Finding the pressure that gives LiAgSb2F12 (R-3m) a chosen lattice parameter a

Which pressure brings the lattice parameter a of LiAgSb2F12 (R-3m) to 5.433 Å, give or take 0.020 Å? Runs with PBE in SIESTA settle it. The available runs cover 0, 2.5, 5, 7.5 and 10 GPa and nothing in between.

A first run at 0 GPa returns 5.671 Å. The value so far is too high. Since pressure usually shortens the lattice parameters, the next setting to try is 2.5 GPa, which gives 5.528 Å.

A linear estimate based on the last two runs lands at about 4.2 GPa, so the next run uses 5 GPa, the nearest available setting. It gives 5.430 Å. The value meets the target of 5.433 Å within the tolerance. The search is complete after three runs.